## Tuning the density of Na5AuSO2 (P4/mmm) through the biaxial strain in the (001) plane

To find the biaxial strain in the (001) plane at which Na5AuSO2 (P4/mmm) attains a density of 3.62 g/cm³, within 0.01 g/cm³, we performed a series of PET-OMAD-S calculations with UPET 0.3.1. Since runs are possible only at -2.4, -1.6, -0.8 and 0 %, the answer is restricted to these values.

The search started from 0 %, which gives a value of 3.58 g/cm³. It is known that stretching a crystal usually lowers its density. As the current result was too low, this pointed to -1.6 % as the next setting, and the run there gave 3.67 g/cm³. From a linear estimate through the previous two runs, the target should lie at about -0.71 %. The closest setting that can be used is -0.8 %, and it gives 3.62 g/cm³. This is close enough to the target of 3.62 g/cm³ to fall within the tolerance, which ended the search.